Target: a volume per atom of 28.68 Å³, within 0.60 Å³. The candidates are 8 crystals of 5 elements. We run r2SCAN calculations in VASP, one crystal after another. The mean atomic mass is already known for every candidate. It is listed below.

| candidate | mean atomic mass (u) |
|---|---|
| Sc4Cu2AsPSe4 (C222) | 60.72 |
| SrCaZrVO6 (F-43m) | 36.59 |
| Rb2ZnSeSO6 (R-3m) | 40.30 |
| Au2HgSnTe2S2 (Fmm2) | 129.07 |
| TiTaNbCN2 (Pm) | 60.29 |
| Ba2SrCaAg4Bi4 (C2/m) | 139.15 |
| ZnBeGeSnP4 (Ama2) | 48.70 |
| K3TaNb2B2O12 (Amm2) | 34.88 |

In earlier results for crystals of 5 elements, candidates whose mean atomic mass is higher mostly have a volume per atom that is larger. We rely on this when choosing.

1. For TiTaNbCN2, the first candidate, we get 11.35 Å³.
2. This is too low. So we pick a crystal with a higher mean atomic mass: Ba2SrCaAg4Bi4, at 139.15 u. It gives 30.90 Å³.
3. A straight line through the last two points hits the target near a mean atomic mass of 130.20 u. The best remaining match is Au2HgSnTe2S2, at 129.07 u. Its result is 28.58 Å³.

This is the crystal the search was after. It took three runs to find it.